Using thickness of a film with (11-20) faces to steer MgBeO2 (P3m1) toward a chosen electron affinity

Target: an electron affinity of 2.17 eV for MgBeO2 (P3m1), with a tolerance of 0.02 eV. The setting to vary is the thickness of a film with (11-20) faces, and the calculations use PBE in Quantum ESPRESSO. We can only run the calculations at 4.5, 6.1, 7.6 and 9.1 Å.

Run one is at 6.1 Å. It gives 2.10 eV.
That is too low. One run does not show which way to go, so a second run follows at 4.5 Å. It gives 2.18 eV.
This is within the tolerance, so the search ends here.